The task is to find the pressure at which Mg2C3 (Pnnm) has a median optical transition energy of 4.69 eV, to within 0.01 eV. The calculations use PBEsol in GPAW. Only the settings 0, 3, 6 and 12 GPa are available for runs.

A first run at 0 GPa returns 4.62 eV.

The first result, taken at an end of the range, was too low. This leaves only one direction open. Running with 6 GPa gives 4.69 eV. The deviation from the target of 4.69 eV is within the tolerance, so no further runs are needed.